# A search among crystals that contain zinc for a chosen effective hole mass

Which of 12 crystals that contain zinc has an effective hole mass of 1.5 mₑ, within 0.1 mₑ? To find out, the effective hole mass is calculated with AM05 in SIESTA 5.4.2 for one candidate at a time. The crystal structures used here had been relaxed beforehand with PBE. For each candidate, the band gap is already known from earlier calculations, and we list it below.

```
candidate          band gap (eV)
MgZn4CdO6 (P3m1)             0.5
MgZn5O6 (P3m1)               1.2
Mg4Zn3O7 (Imm2)              2.2
ZnCdSnPb2Se5 (Cm)            0.5
Zn4HgTeSe4 (Imm2)            0.5
ZnCdSn2O6 (R3)               1.0
ZnCdSn2PbSe5 (Cm)            0.3
Zn3GeO4 (P3m1)               0.6
MgZnCd2O4 (P3m1)             0.4
Mg2ZnCdO4 (P4mm)             0.5
MgZn4O5 (Cm)                 1.2
Mg2ZnGeO4 (P4mm)             0.7
```

The search is guided by a trend seen in earlier results for crystals that contain zinc, namely that those with a larger band gap mostly also have a larger effective hole mass. We begin with ZnCdSn2O6, whose effective hole mass comes out at 2.5 mₑ. Since the value is too high, we choose MgZnCd2O4, which has a smaller band gap of 0.4 eV. The calculation yields 0.3 mₑ. A straight line through the last two results puts the target at a band gap of about 0.7 eV. Of the candidates left, Mg2ZnGeO4 comes nearest, at 0.7 eV, and it gives 1.5 mₑ. The result agrees with the target within the tolerance, so the search ends with this crystal.